We have 9 films that contain arsenic and want one whose electron affinity is 4.3 eV, plus or minus 0.1 eV. One candidate at a time, we calculate it with LAK in VASP 6.6.1. Just so it's clear, the relaxation of the structures was done earlier, with r2SCAN.

Each candidate's band gap is already known from earlier calculations, and the table shows them.

| candidate | crystal structure | film | band gap (eV) |
|---|---|---|---|
| GaIn4As5(11-20) | R3m | 6.4 Å | 0.829 |
| In3SbAsP(100) | Imm2 | 8.7 Å | 1.041 |
| BAs(110) | zinc blende | 6.8 Å | 0.914 |
| RbAsF6(11-20) | R-3 | 7.6 Å | 6.797 |
| YAsO4(001) | I4_1/a | 11.1 Å | 4.697 |
| GaAs(110) | zinc blende | 8.0 Å | 1.464 |
| Al5As3P2(11-20) | R3m | 7.9 Å | 1.845 |
| InAs(110) | zinc blende | 6.4 Å | 0.841 |
| In3As2P(100) | Imm2 | 8.5 Å | 1.498 |

We can lean on what is known for films that contain arsenic. There, those with a larger band gap have mostly shown a smaller electron affinity, and this guides the choice.

First we calculate In3SbAsP(100). The result is 3.9 eV. Since that's too low, we look for a smaller band gap. For InAs(110) the band gap is 0.841 eV, and the result is 4.3 eV. So this crystal is the match, and the search ends after two runs.